Crystals of two elements with a given effective electron mass

Target: an effective electron mass of 0.361 mₑ (within 0.010 mₑ) among 12 crystals of two elements. Candidates are calculated one at a time with revTPSS using VASP 6.6.1.

Earlier calculations give the band gap of each candidate, listed below.

| candidate | band gap (eV) |
|---|---|
| Rb2Se (antifluorite) | 2.16 |
| NaI (rock salt) | 3.98 |
| ZrO2 (Pnma) | 4.39 |
| AlN (zinc blende) | 3.22 |
| AlN (NiAs type) | 4.89 |
| CuI (zinc blende) | 1.37 |
| WO3 (P2_1/c) | 1.48 |
| Na3P (ReO3 type) | 0.45 |
| CuBr (zinc blende) | 0.56 |
| GeO2 (P6_222) | 3.53 |
| Ge3N4 (Fd-3m) | 1.90 |
| RbBr (rock salt) | 4.68 |

Among crystals of two elements, a larger band gap has mostly gone with a larger effective electron mass in earlier results. The choice of the next candidate relies on this, within crystals of two elements only.

Rb2Se comes first and gives 0.336 mₑ. Too low: the search moves to a larger band gap, choosing AlN (zinc blende) (3.22 eV). The result is 0.361 mₑ. This matches the target of 0.361 mₑ within the tolerance, so the crystal is the one looked for.